The target was a shear modulus of 36.6 GPa, within 4.0 GPa, among 10 crystals of space group C222. Calculations used PET-OMAD-S in UPET, one candidate at a time.

Earlier calculations had already given the volume per atom for every candidate. These values are shown in the table.

| candidate | volume per atom (Å³) |
|---|---|
| WMo2Si6 | 13.246 |
| In4Cu2AsPSe4 | 24.966 |
| Mg3Ag5 | 17.288 |
| Sr3CaSi8 | 21.513 |
| HfW2Si6 | 14.046 |
| Ti2NbVSi8 | 13.618 |
| Al6SbAsP4 | 22.118 |
| Hf2TiWSi8 | 14.638 |
| HfV2Si6 | 13.615 |
| In6SbAsP4 | 27.249 |

For crystals of space group C222, earlier results indicated that the shear modulus was mostly lower when the volume per atom was larger. Candidates were picked on that basis.

1. The first candidate was WMo2Si6, with a calculated shear modulus of 134.3 GPa.
2. The result lay above the target. The next candidate, In4Cu2AsPSe4, had a larger volume per atom (24.966 Å³) and gave 23.0 GPa.
3. From the last two points, a straight line gave about 23.534 Å³ for the volume per atom at the target. Al6SbAsP4, with 22.118 Å³, was nearest among those left and gave 37.2 GPa.

With this result inside the tolerance, the crystal was identified and no further candidates were examined. The search used three runs.